## A target band gap among crystals that contain phosphorus

Among 10 crystals that contain phosphorus, which one has a band gap of 2.21 eV? The tolerance is 0.09 eV. Candidates are calculated one after another with HSE06 in the unnamed code. The atomic positions and cell shapes were taken from a prior r2SCAN relaxation. The following table gives the mean atomic mass of all candidates. These values were available before the search.

```
candidate	structure	mean atomic mass (u)
CaCdSn2P4	I-4	64.2
NaPN2	I-42d	20.5
Hf4BiAsP2	P-6m2	132.5
Mg3P2	Ia-3	27.0
AlGa3InP5	R3m	50.6
Mg3Si2GeP6	C2	32.3
BP	rock salt	20.9
Ga6Sb3As2P	P31m	80.4
AlGa4As2P3	R3m	54.9
Ga2SbP	P3m1	73.0
```

For crystals that contain phosphorus, earlier results link the mean atomic mass and the band gap. Where the mean atomic mass is higher, the band gap is mostly smaller. This guides the selection. First, Hf4BiAsP2 is calculated. The result is 0.00 eV. Too low, so we move to a lower mean atomic mass. The candidate is Ga6Sb3As2P, at 80.4 u. The calculation yields 0.00 eV. The value is below the target. The next candidate needs a lower mean atomic mass. Mg3Si2GeP6 has 32.3 u and gives 1.31 eV. The result falls short of the target. So we choose NaPN2, whose mean atomic mass is lower at 20.5 u. Its result is 6.16 eV. From a linear estimate through the last two points, the target lies at a mean atomic mass of about 30.1 u. Mg3P2, at 27.0 u, comes closest and returns 2.24 eV. This is the crystal that was looked for. No further candidates need to be checked.